Crystals with the Heusler structure: crystal with a given lattice parameter a

We seek, among 14 crystals with the Heusler structure, one whose lattice parameter a is 5.796 Å within 0.030 Å, calculating the lattice parameter a of one candidate at a time with r2SCAN+rVV10 in the unnamed code. The mean atomic mass of each candidate is already known:

<table>
<tr><th>candidate</th><th>mean atomic mass (u)</th></tr>
<tr><td>LiIr2Si</td><td>104.9</td></tr>
<tr><td>NiCu2Bi</td><td>98.7</td></tr>
<tr><td>AlFe2Mo</td><td>58.7</td></tr>
<tr><td>TmInAu2</td><td>169.4</td></tr>
<tr><td>LuMnRh2</td><td>108.9</td></tr>
<tr><td>Al2NiRu</td><td>53.4</td></tr>
<tr><td>MnRh2Sn</td><td>94.9</td></tr>
<tr><td>MnAg2Sn</td><td>97.3</td></tr>
<tr><td>Al2CoRu</td><td>53.5</td></tr>
<tr><td>TiMnRh2</td><td>77.2</td></tr>
<tr><td>AlOs2Mo</td><td>125.8</td></tr>
<tr><td>Al2CuIr</td><td>77.4</td></tr>
<tr><td>TiFe2Si</td><td>46.9</td></tr>
<tr><td>AuPd2Sn</td><td>132.1</td></tr>
</table>

Among crystals with the Heusler structure, a higher mean atomic mass has mostly gone with a larger lattice parameter a in earlier results. The choice of candidate follows this trend. Starting with TmInAu2, the lattice parameter a comes out as 6.895 Å. Above the target, so the choice moves to a lower mean atomic mass. Al2CoRu (53.5 u) gives 5.809 Å. This meets the target of 5.796 Å, so the search ends with this crystal.